Here the goal is a volume per atom of 11.64 Å³ for TiO2 (I4_1/amd), to within 0.01 Å³, by adjusting the biaxial strain in the (001) plane. I did the calculations with PET-OMat-S in UPET 0.3.1. Runs are only possible at -1.6, -0.8, 0, +0.8 and +1.6 %, so I'll stick to those.

First I tried 0 %. That gives 11.72 Å³. The result so far is too high, and stretching a crystal usually gives it more volume. That points to -0.8 %, and the run there gave 11.67 Å³. Fitting a straight line to the last two points puts the target near -1.28 %, so I ran the closest available setting, -1.6 %, and got 11.64 Å³. That meets the target within the tolerance, after three runs.

For reference, this is the full list of runs, in the order they were done.

```
strain (%)  volume per atom (Å³)
0                          11.72
-0.8                       11.67
-1.6                       11.64
```